**Search over pressure for a target minimum optical phonon frequency of SnS2 (CdI2 type)**

Calculations with Quantum ESPRESSO 7.5 at the PBE+D3(BJ) level are used to find the pressure at which SnS2 (CdI2 type) has a minimum optical phonon frequency of 207 cm⁻¹ ± 1 cm⁻¹. The data set contains runs at 0, 1.5, 3, 4.5 and 6 GPa and at no other settings.

Run 1: 6 GPa, result 220 cm⁻¹. After the first run, at a boundary setting, the value exceeded the target. The search continues on the one remaining side with 4.5 GPa, which yields 216 cm⁻¹. Fitting a straight line to the last two results puts the target near 1.1 GPa. The run at 1.5 GPa, the closest available setting, gives 207 cm⁻¹. The result matches 207 cm⁻¹ within the tolerance. The search ends after three runs.